Using G0W0@PBE in VASP 6.6.1, we searched for the pressure at which the minimum direct gap of Mg2TiSiO6 (R3) came to 5.838 eV, within 0.010 eV. The atomic positions and cell shapes came from an earlier relaxation with PBE. Calculations could be done only for the settings 0, 3, 6 and 9 GPa, and no values between or beyond these were available.

At 0 GPa, the first calculation gave 5.756 eV. With the first result too low at the outermost setting, only one direction was left to search. I then ran 6 GPa, and it gave 5.894 eV. A linear estimate based on the last two runs gave about 3.6 GPa. The run at the nearest available setting, 3 GPa, gave 5.833 eV. This was within the tolerance of the target, so the search ended.